Which of 14 films that contain titanium has a density of states near the Fermi level of 0.797 states/eV per atom, within 0.020 states/eV per atom? The density of states near the Fermi level is calculated with PBEsol in Quantum ESPRESSO, one candidate at a time. For each candidate, the mean nearest-neighbour distance is already known from previous calculations:

| candidate | crystal structure | film | mean nearest-neighbour distance (Å) |
|---|---|---|---|
| Ti3CN2(001) | Immm | 18.0 Å | 2.079 |
| Ti2AlPt2Si3(010) | – | 11 Å, Al at the surface | 2.498 |
| Ti2NiPtSi2(010) | P2_1/m | 7.4 Å | 2.378 |
| TiNi4W(100) | C2/m | 15.4 Å | 2.508 |
| TiAl2Cu(100) | Pmn2_1 | 4.1 Å | 2.515 |
| TiAu2(110) | I4/mmm | 9.7 Å | 2.745 |
| Ti2Pd(100) | I4/mmm | 6.2 Å | 2.627 |
| TiN(110) | rock salt | 4.5 Å | 2.042 |
| HfTiCuRu(110) | P4mm | 4.4 Å | 2.490 |
| ZrTi3N4(010) | C2/m | 6.1 Å | 2.007 |
| TiCu(001) | P4/nmm | 11.7 Å | 2.553 |
| Ti2NCl(10-10) | P-3m1 | 10.5 Å | 2.129 |
| Ti3AlSi2(100) | – | 10 Å, Al at the surface | 2.468 |
| TiMo3N2(010) | Imm2 | 8.4 Å | 2.046 |

For films that contain titanium, earlier work suggests a general tendency: where the mean nearest-neighbour distance is larger, the density of states near the Fermi level is mostly higher as well. The search makes use of this.

Beginning with Ti2AlPt2Si3(010), the density of states near the Fermi level is found to be 0.746 states/eV per atom.

The result falls short of the target, and the search turns to a larger mean nearest-neighbour distance. The choice is TiCu(001), at 2.553 Å, which yields 1.098 states/eV per atom.

The target should lie near a mean nearest-neighbour distance of 2.506 Å, by a straight line through the last two results. TiNi4W(100) has 2.508 Å, the nearest value left. The calculation gives 0.827 states/eV per atom.

No crystal emerged from this search. According to the results and the rule that steered it, the crystal in question ought to have a mean nearest-neighbour distance of between 2.498 Å and 2.508 Å, but none of the candidates still untried lies there. The nearest value, 0.827 states/eV per atom, belonged to TiNi4W(100).